### Crystals of the NiAs type: screening for a target maximum zone-centre phonon frequency without LO shift

Of 11 crystals of the NiAs type, the one whose maximum zone-centre phonon frequency without LO shift equals 204.82 cm⁻¹ to within 7.00 cm⁻¹ is to be identified. Calculations are done singly, with SevenNet-l3i5 using SevenNet 0.13.0.

The candidates and their volume per atom, as obtained in earlier calculations, are as follows.

| candidate | volume per atom (Å³) |
|---|---|
| MoP | 14.5 |
| CuIr | 13.6 |
| CuSn | 19.3 |
| PdSe | 19.0 |
| NiTe | 18.5 |
| MnSe | 19.2 |
| AuSn | 23.9 |
| NiSe | 15.4 |
| NiSb | 17.5 |
| NiS | 13.3 |
| TiSe | 17.3 |

Among crystals of the NiAs type, a larger volume per atom has in earlier results mostly gone with a lower maximum zone-centre phonon frequency without LO shift, and the selection is made accordingly. The first calculation, for NiSb, yielded 234.20 cm⁻¹. As the value is too high, the search moved to a larger volume per atom, choosing NiTe (18.5 Å³). The calculation gave 228.00 cm⁻¹. The value lies above the target. The next calculation was for CuSn, which has a larger volume per atom (19.3 Å³), and the result was 198.87 cm⁻¹. This identifies the crystal in question, and no further candidates were examined.